### Matching a target band gap within sheets that contain hafnium

The question here is which of 10 sheets that contain hafnium has a band gap of 2.252 eV, within 0.090 eV. We calculate the band gap for one candidate at a time with PBE+D3(BJ) in VASP.

From previous calculations, we already know the mean nearest-neighbour distance of every candidate. They are listed below.

| candidate | form | mean nearest-neighbour distance (Å) |
|---|---|---|
| Hf4Te4SeS3 | single layer | 2.6608 |
| ZrHfS4 | 4 layers | 2.5400 |
| HfSnSe4 | 3 layers | 2.6865 |
| Hf2BrN2Cl | single layer | 2.3446 |
| HfO2 | 3 layers | 2.0993 |
| ZrHfSe6 | single layer | 2.5583 |
| HfTiAs2Br2 | 2 layers | 2.5925 |
| ZrHfI2N2 | 3 layers | 2.4501 |
| Hf2TeSeS2 | 2 layers | 2.6112 |
| HfVTe4 | 2 layers | 2.7590 |

In earlier results for sheets that contain hafnium, the crystals with a smaller band gap were mostly the ones with a larger mean nearest-neighbour distance, so we use the mean nearest-neighbour distance to guide the search.

First up is HfO2, with a band gap of 4.681 eV. To bring the value down, we choose a crystal with a larger mean nearest-neighbour distance, namely ZrHfI2N2 (2.4501 Å). The result is 0.668 eV. Drawing a straight line through the last two points, the target should be near a mean nearest-neighbour distance of 2.3116 Å. We take Hf2BrN2Cl (2.3446 Å), the nearest one left, and get 2.197 eV. The result falls inside the tolerance, so this crystal is the one we were after.